### Search over pressure for a target lattice parameter a in Al3In2P4N (R3m)

The target is a lattice parameter a of 3.76 Å ± 0.01 Å for Al3In2P4N (R3m). The pressure is varied, and each setting is evaluated with SevenNet-0 in SevenNet. Runs can be carried out at 0, 2, 4 and 6 GPa and at no other settings.

Starting at 0 GPa gave 3.85 Å. It is known that pressure usually shortens the lattice parameters. Because the current value is too high, 2 GPa was chosen next, and it yielded 3.81 Å. A straight line through the last two runs reaches the target at about 4.5 GPa. The nearest available setting, 4 GPa, gave 3.77 Å. The target is thus reached at 4 GPa, with 3.77 Å, after three runs.

The sequence of runs is reproduced in the table that follows.

```
pressure (GPa),a (Å)
0,3.85
2,3.81
4,3.77
```